At what pressure does the lattice parameter a of RbAgI2 (P-3m1) reach 4.394 Å within 0.010 Å? Runs with WC in SIESTA 5.4.2 settle this. Calculations are available only at 0, 1, 2, 3 and 4 GPa, so the answer must be chosen from these settings.

At 0 GPa, the starting point, the result is 4.565 Å.
It is known that pressure usually shortens the lattice parameters. The present value is too high, so the search moves to 2 GPa and obtains 4.440 Å.
A linear estimate from the last two results puts the target at about 2.7 GPa, so the run is made at 3 GPa, the closest setting available, and gives 4.389 Å.
This meets the target of 4.394 Å within the tolerance, and no further runs are needed.